**Screening crystals of four elements by effective hole mass**

Question: which of 10 crystals of four elements has an effective hole mass of 0.47 mₑ, within 0.05 mₑ? The effective hole mass is calculated with r2SCAN in VASP, one candidate at a time. Each candidate's band gap, as found in earlier calculations, is given in the table.

```
candidate,structure,band gap (eV)
Zr2Sn2SeS7,Cm,0.575
AlGa4P4N,Cm,0.579
SiGe2SnO8,Pmm2,2.630
Al2Ga2InAs5,R3m,0.718
Si4GeSnC6,Cm,1.281
YGaBN3,P3m1,1.966
TaPbNO2,P4/mmm,0.722
SiGe2SnO8,Pmmn,2.570
NaYBr2Cl2,R3m,4.328
ZnCd4HgTe6,Pm,0.848
```

In earlier results for crystals of four elements, band gaps and effective hole masses mostly rise together. A larger band gap thus suggests a larger effective hole mass.

First candidate: Al2Ga2InAs5, with 0.19 mₑ. The result is below the target. A larger band gap is needed, so Si4GeSnC6 (1.281 eV) comes next and gives 0.48 mₑ. The search is over: this is the crystal sought. Total: two runs.